The pressure at which the band gap of AlF3 (R-3c) attains 8.38 eV, to within 0.04 eV, is to be determined. For this purpose, calculations are carried out with PBE using VASP 6.6.1. The settings open to calculation are restricted to 0, 2, 4, 6 and 8 GPa.

The search is begun at 0 GPa, where 7.55 eV is obtained. The first run was made at the outermost setting available, and the value it gave lies below the target. Only settings on one side therefore remain, and the next run is made at 2 GPa, which gives 7.84 eV.

A straight line through the last two runs reaches the target at about 5.7 GPa. The nearest available setting is 6 GPa, which gives 8.24 eV. A straight line drawn through the last two points meets the target at about 7.4 GPa. The next run is carried out at the nearest available setting, 8 GPa, with the result 8.37 eV. With this result the target of 8.38 eV is reached within the tolerance, and the search is ended.